We search 11 crystals that contain aluminium for one with a minimum direct gap of 2.105 eV to within 0.060 eV, computing each candidate in turn with LAK in VASP. All structures had been relaxed with PBEsol prior to these calculations. The table lists each candidate with its known mean atomic mass.

| candidate | mean atomic mass (u) |
|---|---|
| AlGaInSb3 (Imm2) | 96.13 |
| AlGaAsP (Pmc2_1) | 50.65 |
| Al2InSb3 (I-4m2) | 89.01 |
| AlGa3P2N2 (Cmm2) | 40.76 |
| TaAlN2O (C2/m) | 50.39 |
| Al2B2PN3 (P3m1) | 18.57 |
| Al2AsP (Cm) | 39.96 |
| Sc3Al2N5 (Immm) | 25.89 |
| AlIn2AsP2 (P3m1) | 65.58 |
| ScAl2InN4 (P-42m) | 33.72 |
| AlIn2Sb3 (Imm2) | 103.65 |

For crystals that contain aluminium, a smaller minimum direct gap has mostly been found together with a higher mean atomic mass, and the selection relies on this.

1. For Al2AsP, the first candidate, the minimum direct gap comes out as 2.449 eV.
2. The value is too high. Next comes AlGaAsP, with a higher mean atomic mass of 50.65 u, giving 2.020 eV.
3. A linear estimate from the last two results places the target near a mean atomic mass of 48.53 u. The closest remaining candidate, TaAlN2O at 50.39 u, yields 2.119 eV.

No further candidates need to be examined, since this crystal meets the tolerance.